I look among 10 crystals of four elements for one with a mean nearest-neighbour distance of 1.90 Å, within 0.03 Å. Each candidate is calculated separately with PET-MAD-S 1.6+D3(BJ) in UPET.

For each candidate I already have the mean atomic mass, shown in the table below.

| candidate | mean atomic mass (u) |
|---|---|
| SiGeN2O (Cc) | 29 |
| Na4SrTe2F2 (P4/mmm) | 53 |
| Al3Ga2InN6 (P3m1) | 35 |
| Zn2BeHg2Te5 (R3m) | 118 |
| Sn4Te3SeS4 (P3m1) | 89 |
| Al3GaAsP3 (R3m) | 40 |
| GeSnSe2S2 (Cm) | 69 |
| AlGaSbP (R3m) | 62 |
| AlGa4Sb3As2 (Cm) | 82 |
| ZnAlBiS4 (I-4) | 61 |

For crystals of four elements, a higher mean atomic mass has mostly gone with a larger mean nearest-neighbour distance in earlier results, and this guides my choice.

For Na4SrTe2F2, the first candidate, I get a mean nearest-neighbour distance of 2.60 Å. I need a lower value, so I go to a crystal with a lower mean atomic mass. For Al3Ga2InN6, with 35 u, I get 1.92 Å. This is the crystal I was after, which ends the search.